Here we search 12 crystals that contain magnesium for one with a band gap of 6.7 eV, with a tolerance of 0.2 eV. Each step is a PBEsol calculation in Elk for a single candidate. The geometry of each crystal comes from an earlier relaxation with PBE, a separate method. We already have the mean atomic mass for all the candidates, as listed here.

```
candidate    structure  mean atomic mass (u)
Mg3ZnO4           Cmmm                  25.3
Mg2SeS            P3m1                  39.9
Mg3Ir         P6_3/mmc                  66.3
MgNi3B           Pm-3m                  42.2
MgF2            rutile                  20.8
Mg3Al       Cu3Au type                  25.0
Mg3ZnO4         P4/mmm                  25.3
Mg2Cd2AgAu       P-6m2                  96.4
Sr2CaMgF8       I4/mmm                  32.6
MgZnO2           P-4m2                  30.4
CaMgAsBr          Pmm2                  54.8
Mg3CdTe4         P-43m                  87.0
```

Earlier results for crystals that contain magnesium show that those with a higher mean atomic mass mostly have a smaller band gap. We can use this to guide our choice.

First up is Mg3CdTe4, for which we obtain 1.7 eV. Too low. The next candidate should have a lower mean atomic mass, so we take MgZnO2, at 30.4 u, and get 1.8 eV. We are below the target, so we go to MgF2, whose mean atomic mass of 20.8 u is lower. This gives 6.7 eV. This lies within the tolerance, so the search ends with this crystal.